Looking for an elastic constant C11 of 278.8 GPa within 10.0 GPa among 8 crystals of space group P4/mmm that contain molybdenum, calculating one candidate at a time with SevenNet-0 in SevenNet. For a start, here is the mean nearest-neighbour distance of each candidate from earlier calculations.

```
candidate   mean nearest-neighbour distance (Å)
WMoO6                                    1.9251
Al5CuWMo                                 2.6850
Nb4WMo5                                  2.7889
NiMo                                     2.5784
AlRu2Mo                                  2.6471
Co6WMo                                   2.5414
W3MoO12                                  1.9254
HfNbRu2Mo4                               2.7509
```

In earlier results for crystals of space group P4/mmm that contain molybdenum, those with a larger mean nearest-neighbour distance mostly showed a lower elastic constant C11. So we lean on the mean nearest-neighbour distance when choosing.

The first run is Co6WMo, giving 410.0 GPa. Since the value exceeds the target, the next candidate is Nb4WMo5, whose mean nearest-neighbour distance is larger at 2.7889 Å. Its result is 283.0 GPa. This is the crystal we were looking for, found after two runs.